Among 9 crystals of space group Fmm2, I looked for one with a bulk modulus of 59.3 GPa (within 2.0 GPa), calculating the candidates one after another with PBE in the unnamed code. The candidates and their formation energies, as obtained in earlier calculations, are as follows:

| candidate | formation energy (eV/atom) |
|---|---|
| Na3SbSe2S2 | -0.7526 |
| Si4Ge3Sn | 0.0612 |
| Si4GeSn3 | 0.1327 |
| Mg6BiSbAs2 | -0.4114 |
| K3PSe2S2 | -0.9342 |
| ZnCd3Te2Se2 | -0.5363 |
| Na3PSe2S2 | -0.8288 |
| Al2Ga2SbAs3 | -0.3372 |
| Li3PSe2S2 | -0.8338 |

Since earlier results for crystals of space group Fmm2 show that a higher formation energy mostly comes with a higher bulk modulus, that relation is used to decide which candidate to try.

ZnCd3Te2Se2 was calculated first and gives a bulk modulus of 41.6 GPa. That is too low, so the next candidate should have a formation energy that is higher: Al2Ga2SbAs3, with -0.3372 eV/atom. It gives 58.9 GPa. That matches the target of 59.3 GPa, and the search ends after two runs.